**Picking a crystal from crystals of space group I-4 by its Debye temperature**

The question is which of 12 crystals of space group I-4 has a Debye temperature of 175 K, within 10 K. I calculated candidates one at a time using PBEsol in VASP 6.6.1. From earlier calculations I have the mean nearest-neighbour distance for every candidate:

| candidate | mean nearest-neighbour distance (Å) |
|---|---|
| LiSnBO4 | 1.62 |
| CaAl2Se4 | 2.47 |
| SiGeSn2O8 | 1.79 |
| Al4GaAs5 | 2.46 |
| In2CdSe4 | 2.61 |
| Ge5SnN8 | 1.86 |
| In2CdS4 | 2.48 |
| BPSe4 | 2.09 |
| SrMo2PbO8 | 1.91 |
| Tl2CdTe4 | 2.84 |
| Ga2CuAgSe4 | 2.43 |
| MgHgPb2As4 | 2.65 |

Earlier results for crystals of space group I-4 show that those with a larger mean nearest-neighbour distance mostly have a lower Debye temperature. I used this to guide the choice.

For In2CdS4, the first one I calculated, the Debye temperature is 216 K. To bring the value down I chose MgHgPb2As4, with a larger mean nearest-neighbour distance (2.65 Å). It gives 176 K. This is the crystal I was looking for, so the search ends here.